The task is to find the biaxial strain in the (001) plane at which LiZnAs (half-Heusler) has a mean nearest-neighbour distance of 2.566 Å, within 0.002 Å. Calculations with PBEsol, run in SIESTA, provide the answer. The available runs cover -3, -2, -1 and 0 % and nothing in between.

The search opens at -1 %, where the result is 2.553 Å. So far the result is too low, and stretching a crystal usually moves its atoms apart. That points the search toward 0 %, where the value becomes 2.565 Å. With the target reached within the tolerance, no further runs are needed. In total the search took two runs.